Tuning HfTiNbN3 (P-3m1) to a set transverse strain through the strain along [0001] under uniaxial stress

This entry searches for the strain along [0001] under uniaxial stress at which HfTiNbN3 (P-3m1) has a transverse strain of -1.0 %, within 0.1 %. All runs use PBEsol in VASP. Runs are available only at -3, -1.5, +1.5 and +3 %.

The search starts at -3 %. The result is 1.0 %. The value is too high, and a crystal that is stretched in one direction usually shrinks across it. So +1.5 % comes next. It gives -0.5 %.

A straight line through the last two runs reaches the target at about +3.0 %. The nearest setting available is +3 %. It gives -1.0 %. That is close enough to -1.0 %. Search done after three runs.